Of 13 crystals of space group Fm-3m that contain copper, one with a mean nearest-neighbour distance of 2.61 Å, within 0.03 Å, is sought. Each candidate is calculated in turn with PBEsol in the unnamed plane-wave code.

Already available for all candidates is the mean atomic mass:

```
candidate  mean atomic mass (u)
GaCu7                     64.32
ZrCuF6                    33.59
Cs2YCuCl6                 63.10
AlCu3                     54.41
InCu7                     69.96
Cu3Sn                     77.34
TiCu7                     61.59
Ni6Cu2C                   54.58
AlCu7                     58.98
Ni7Cu                     59.30
CuPt7                    178.64
Cu7Si                     59.11
TiCu3                     59.63
```

In earlier results for crystals of space group Fm-3m that contain copper, the mean nearest-neighbour distance is mostly larger where the mean atomic mass is higher. This is used to select among the candidates.

Run 1, CuPt7: 2.74 Å. Above the target, so the choice moves to a lower mean atomic mass. Cu3Sn (77.34 u) gives 2.62 Å. This meets the target of 2.61 Å, so the search ends with this crystal.